**Adjustment of strain along [001] under uniaxial stress to set the band gap of BaP2H4O4 (Ccce)**

The strain along [001] under uniaxial stress at which BaP2H4O4 (Ccce) has a band gap of 7.508 eV (tolerance 0.004 eV) is determined from a series of G0W0@PBEsol calculations with VASP. Lattice parameters and atomic positions come from an earlier relaxation with r2SCAN+D3(BJ). Calculations are available only at -1, -0.5, 0, +0.5 and +1 %.

At 0 %, the calculation yields 7.490 eV. The value falls short of the target. One run does not show which way to go, so the next is at -1 %, giving 7.531 eV. The straight line through the previous two results meets the target at roughly -0.44 %, so the next run is at -0.5 %, the closest setting available. It gives 7.509 eV. This meets the target within the tolerance. No further runs were made.